Which of these 11 films that contain silicon has a work function of 4.7 eV, within 0.1 eV? I calculate the work function one candidate at a time, with PBE in VASP.

Known mean nearest-neighbour distances of the candidates, from earlier calculations:

```
candidate        crystal structure    film  mean nearest-neighbour distance (Å)
WSi2(101)                   I4/mmm  14.9 Å                               2.5839
ZrHfSi2(010)                P2_1/m   7.6 Å                               2.5510
LaSi(100)                     Cmcm   6.9 Å                               2.7557
NiMoSi(110)           half-Heusler   7.9 Å                               2.3845
CoIrSi2(001)                  P2_1   9.2 Å                               2.3577
CeNi2SiGe(100)                I4mm   6.1 Å                               2.4203
CoAgSi2(010)                Pmn2_1  19.5 Å                               2.3556
IrSi(100)                     Pnma   8.4 Å                               2.3914
ZrTiPt2Si2(100)             Pmn2_1   3.9 Å                               2.5487
TaSi2(001)                    Fddd   6.5 Å                               2.6036
SiC(11-20)                    P3m1   7.7 Å                               1.7340
```

For films that contain silicon, I know from earlier results that the work function is mostly smaller when the mean nearest-neighbour distance is larger. I pick candidates accordingly. I begin with CoAgSi2(010) and get a work function of 5.0 eV. The result is above the target, so the next pick has a larger mean nearest-neighbour distance. That is ZrTiPt2Si2(100), with 2.5487 Å, and it gives 4.3 eV. The last two results, joined by a straight line, point to a mean nearest-neighbour distance of about 2.4384 Å. I pick CeNi2SiGe(100), at 2.4203 Å, and get 3.8 eV. The result for CeNi2SiGe(100) moved away from the target, against the rule of thumb. So the mean nearest-neighbour distance is not all that counts. I continue. Since the result falls short of the target, the next candidate is chosen with a smaller mean nearest-neighbour distance. This is CoIrSi2(001), with a mean nearest-neighbour distance of 2.3577 Å, and its calculation yields 4.6 eV. CoIrSi2(001) reaches 4.6 eV, close enough to 4.7 eV, after four runs.